The question is at which share of Se replaced by Te the volume per atom of HfSeS (C2/m) reaches 25.5 Å³, within 0.2 Å³. I answered it with r2SCAN+D3(BJ) calculations in VASP. The settings available are 0, 25, 50, 75 and 100 %. No other values can be run.

The run at 75 % is the starting point, and it yields 26.2 Å³. Too high, but a single run doesn't show the trend. A second run at 50 % gives 25.5 Å³. 50 % is the answer, with 25.5 Å³, reached in two runs.